Goal: find the strain along [1-100] under uniaxial stress at which the density of GaInCu2O4 (P-3m1) reaches 6.46 g/cm³, within 0.01 g/cm³. Calculations with PBEsol in Quantum ESPRESSO are used to answer this. Only -2.4, -1.2, 0, +1.2 and +2.4 % are available as settings for the runs.

A first run is made at 0 % and gives 6.39 g/cm³. Result too low at this point. It is known that stretching a crystal usually lowers its density. Following that, -1.2 % was tried and gave 6.43 g/cm³. Drawing a straight line through the two latest results puts the target at about -2.1 %, so -2.4 % is used as the nearest available setting. Result: 6.46 g/cm³. This meets the tolerance. Search finished.